## Tuning the ionisation energy of Cd2PI (P3m1) through the thickness of a film with (11-20) faces

The question here is which thickness of a film with (11-20) faces brings the ionisation energy of Cd2PI (P3m1) to 5.7 eV within 0.1 eV. It is answered with PBEsol calculations in Quantum ESPRESSO 7.5. The choice is limited to 4.3, 6.5, 8.7 and 10.9 Å, because runs were possible only at these settings.

We start at 8.7 Å, which gives 5.3 eV. Because the value is too low and one run gives no direction, a second calculation is done at 4.3 Å. The result is 5.7 eV. The result lies close enough to 5.7 eV to count as a match, and the search stopped here.